Sought: a crystal among 12 crystals that contain sodium with an elastic constant C13 of 54.4 GPa, to within 2.0 GPa. Calculations use PBEsol in the unnamed code, one candidate after another. From earlier calculations, the mean nearest-neighbour distance of every candidate is already known.

```
candidate,structure,mean nearest-neighbour distance (Å)
NaAlS2,I-42d,2.3857
NaAuRe2O8,I-4,1.8603
Na2Ag2TeSe,P4/nmm,2.8720
NaTaO2,P6_3/mmc,2.1850
NaTaO3,R3c,2.0391
NaZnGe,P4/nmm,2.7261
NaInS2,R-3m,2.6941
Na3CrBr6,P-31c,2.6268
BaNaTa2O6,P4/mmm,2.1713
NaMg2AlTe4,I-42m,2.7110
NaMoSO,R3m,2.2663
NaCrS2,R-3m,2.5055
```

Within crystals that contain sodium, mean nearest-neighbour distance and elastic constant C13 mostly move in opposite directions in earlier results, with a larger mean nearest-neighbour distance giving a lower elastic constant C13. This guides which candidate comes next. Na3CrBr6 comes first. Its elastic constant C13 is 11.6 GPa. The result is too low. Next is BaNaTa2O6, whose mean nearest-neighbour distance is smaller at 2.1713 Å, and it gives 88.5 GPa. A straight line through the last two results puts the target at a mean nearest-neighbour distance of about 2.3733 Å. Of those left, NaAlS2 comes nearest (2.3857 Å), and it gives 32.2 GPa. A linear estimate puts the target near a mean nearest-neighbour distance of 2.3012 Å, so NaMoSO, the nearest remaining at 2.2663 Å, comes next. The result is 55.6 GPa. It is therefore the crystal that was sought, and no further candidates need checking.